The task: find the biaxial strain in the (0001) plane at which ScRuGe (P-62m) has a mean nearest-neighbour distance of 2.6034 Å, to within 0.0002 Å. Each run is a PET-OMat-S calculation in UPET. The choice is limited to -3.6, -2.4, -1.2 and 0 %, the only settings at which runs can be made.

Start with −1.2 %: the result is 2.6068 Å. The value is too high. Since stretching a crystal usually moves its atoms apart, the next setting to try is −2.4 %, which gives 2.6040 Å.

Closer, but not there yet, so the next run goes on to −3.6 %: 2.6035 Å. That is close enough to the target of 2.6034 Å, and we are done after three runs.